# A search for a given surface energy among films with (010) faces that contain tin

Task: among 11 films with (010) faces that contain tin, find one with a surface energy of 0.75 J/m², within 0.05 J/m². Each candidate is calculated separately with SevenNet-l3i5 in SevenNet 0.13.0. For each candidate, the mean nearest-neighbour distance was obtained in earlier calculations. The values are collected here.

| candidate | crystal structure | film | mean nearest-neighbour distance (Å) |
|---|---|---|---|
| InSn(010) | C2/m | 8.2 Å | 3.1485 |
| Cd2SnO4(010) | Pbam | 14.9 Å | 2.1404 |
| Rh2Sn(010) | Pnma | 8.4 Å | 2.6395 |
| Ge2SnN4(010) | P2_1/m | 8.1 Å | 1.8570 |
| Mg2SnS3(010) | Immm | 11.0 Å | 2.5867 |
| Zn2SnO4(010) | Pbam | 9.7 Å | 1.9618 |
| SnSiO4(010) | Cmmm | 16.1 Å | 1.8578 |
| NiPtSn2(010) | Pnnm | 14.2 Å | 2.6336 |
| GeSnO4(010) | Cmmm | 10.0 Å | 1.9576 |
| CuAuSn8(010) | C222 | 6.1 Å | 2.7944 |
| GeSn2N4(010) | P2_1/m | 6.6 Å | 1.9160 |

Among films with (010) faces that contain tin, earlier results show that a larger mean nearest-neighbour distance mostly goes with a lower surface energy. We use this to choose the next candidate. We start with SnSiO4(010). Its surface energy comes out as 1.17 J/m². Since the result is too high, we pick a crystal with a larger mean nearest-neighbour distance, namely Cd2SnO4(010) (2.1404 Å), and get 0.79 J/m². The search among the candidates therefore ends with this crystal, whose result lies within the tolerance.